We search 8 crystals of space group I-42d for a crystal with a Debye temperature of 297.7 K, accepting deviations up to 10.0 K. Each candidate is calculated separately with SevenNet-l3i5 in SevenNet.

Earlier calculations provide the volume per atom for every candidate, and these values are collected in the table below.

```
candidate,volume per atom (Å³)
CuGeP2,19.151
MgHfAs2,28.053
ZnBeS2,17.074
MgSiAs2,24.098
GeSn2N4,13.015
In2SnTe,38.643
Ga2AsP,22.137
CdSiAs2,24.847
```

In earlier results for crystals of space group I-42d, those with a larger volume per atom have mostly shown a lower Debye temperature, and the selection of candidates relies on this.

For CdSiAs2, with which the search opens, the result is 231.1 K. This is too low, so the next candidate should have a smaller volume per atom. We choose CuGeP2, whose volume per atom is 19.151 Å³, and obtain 302.0 K. This crystal thus meets the target within the tolerance, which concludes the search after two runs.